Calculations with PBE+rVV10L, run in VASP, are made one candidate at a time to find which of 11 crystals that contain vanadium reaches a formation energy of -0.4233 eV/atom, within 0.0600 eV/atom.

The mean nearest-neighbour distance of each candidate is known from earlier calculations and is listed below.

| candidate | mean nearest-neighbour distance (Å) |
|---|---|
| VMoSi (half-Heusler) | 2.539 |
| NbVC2 (P4/mmm) | 2.168 |
| Nb2VCN2 (I4/mmm) | 2.104 |
| VWSi (half-Heusler) | 2.551 |
| TaVMoP3 (P-6) | 2.434 |
| TaVN2 (Pmm2) | 2.143 |
| VCoSi (half-Heusler) | 2.340 |
| HfVMnOs (F-43m) | 2.667 |
| V3Ge4Sn (P-43m) | 2.483 |
| ZrVMnOs (F-43m) | 2.678 |
| NbV2WGe8 (Pmmm) | 2.685 |

The choice here is guided by earlier results for crystals that contain vanadium: a larger mean nearest-neighbour distance mostly comes with a higher formation energy.

1. For HfVMnOs, the first candidate, the calculated formation energy is -0.3142 eV/atom.
2. The result lies above the target. The next candidate therefore has a smaller mean nearest-neighbour distance: VWSi, at 2.551 Å, which gives 0.5714 eV/atom.
3. Contrary to the rule of thumb, VWSi took the value further from the target. The mean nearest-neighbour distance is clearly not all that counts, and the search continues. Since the value is too high, we turn to NbVC2, with a smaller mean nearest-neighbour distance of 2.168 Å. The result is -0.4352 eV/atom.

With this result, the search has found its crystal after three runs.